## Search among crystals of the CdI2 type for a specified Fermi velocity

The aim is to find which of 10 crystals of the CdI2 type has a Fermi velocity of 6.6 ×10⁵ m/s, to within 0.1 ×10⁵ m/s. The Fermi velocity is calculated for one candidate at a time with r2SCAN+rVV10 in the unnamed plane-wave code.

The candidates and their mean nearest-neighbour distance, as obtained in earlier calculations, are tabulated below.

```
candidate  mean nearest-neighbour distance (Å)
Mo2C                                    2.1093
MoTe2                                   2.7335
SiTe2                                   2.7128
Se2C                                    2.2501
VTe2                                    2.7128
FeBr2                                   2.6041
NbSe2                                   2.6019
Ag2O                                    2.3011
PtTe2                                   2.7026
TaSe2                                   2.5926
```

Previous results show a tendency, within crystals of the CdI2 type, for a larger mean nearest-neighbour distance to go with a lower Fermi velocity. This informs the order in which candidates are examined.

The first candidate is FeBr2, whose Fermi velocity comes out at 1.6 ×10⁵ m/s.

The value falls short of the target, so the next candidate should have a smaller mean nearest-neighbour distance. Se2C, at 2.2501 Å, gives 6.2 ×10⁵ m/s.

The result lies below the target. The next choice, Mo2C, has a smaller mean nearest-neighbour distance of 2.1093 Å and gives 6.6 ×10⁵ m/s.

That matches the target of 6.6 ×10⁵ m/s to within tolerance, so this crystal is the one sought, found after three runs.